Which of these 15 crystals with the Heusler structure that contain ruthenium has a volume per atom of 16.23 Å³, within 0.20 Å³? We calculate the volume per atom one candidate at a time with PET-OMat-S in UPET.

Each candidate's mean atomic mass is known in advance, and the list is below.

\begin{tabular}{lr}
\hline
candidate & mean atomic mass (u) \\
\hline
FeRu2Sn & 94.2 \\
ZrRu2Sn & 103.0 \\
GaNi2Ru & 72.0 \\
AlRu2W & 103.2 \\
V2RuRe & 97.3 \\
FeRu2Si & 71.5 \\
CdNi2Ru & 82.7 \\
TaAgRu2 & 122.7 \\
Ti2RuMo & 73.2 \\
ZrHfRu2 & 118.0 \\
Al2CoRu & 53.5 \\
ScTaRu2 & 107.0 \\
V2RuMo & 74.7 \\
LiCd2Ru & 83.2 \\
NiAg2Ru & 93.9 \\
\hline
\end{tabular}

Earlier results for crystals with the Heusler structure that contain ruthenium show that those with a higher mean atomic mass mostly have a larger volume per atom. We use this to guide the choice.

The search opens with ZrHfRu2. Its volume per atom is 17.28 Å³.

To bring the value down to the target, we chose a crystal with a lower mean atomic mass, namely ScTaRu2 at 107.0 u. The result is 16.11 Å³.

With that, we have found the crystal we wanted, and no further candidates need checking.